The task is to find, among 12 crystals of two elements, a crystal with a minimum direct gap of 0.97 eV, within 0.20 eV. Candidates are calculated one at a time with PBE+D3(BJ) in VASP 6.6.1. The calculations used structures previously relaxed with PBE.

The candidates and their known mean atomic mass are as follows.

```
candidate    structure  mean atomic mass (u)
CaF2            rutile                    26
AlCl3             P321                    33
CdS           wurtzite                    72
AlN           P6_3/mmc                    20
CaF2            P4/mmm                    26
Li3As            Fm-3m                    24
Al2S3             R-3c                    30
InF3              R-3c                    43
Cs2O              R-3m                    94
Ge3N4           P6_3/m                    39
CuCl       zinc blende                    49
Mg3P2             Ia-3                    27
```

Earlier results for crystals of two elements show that a higher mean atomic mass mostly comes with a smaller minimum direct gap. This trend guides the choice of candidates.

1. The search starts with CaF2 (rutile), which gives 6.74 eV.
2. The result is too high. The next candidate, Cs2O, has a higher mean atomic mass (94 u) and gives 1.02 eV.

The search ends here, since this crystal meets the target within the tolerance.